# CsBr (CsCl type): finding the share of Br replaced by I that gives the wanted band gap

Here we look for a share of Br replaced by I that brings the band gap of CsBr (CsCl type) to 4.143 eV. The tolerance is 0.030 eV. The runs use PBEsol in Quantum ESPRESSO. Pick from 0, 25, 50, 75 and 100 %. Those are the only settings we can run.

The first run, at 100 %, gives 3.854 eV.
The first run sat at one end of the settings, and the value was too low. There is nowhere to go but the other way. So the next run uses 75 %, which gives 3.886 eV.
The last step helped but did not reach the target. We go further, to 50 %. It gives 3.905 eV.
The value moved toward the target, but not all the way. The next setting is 25 %, further on. There we get 4.135 eV.
That falls within the tolerance. We are done after four runs.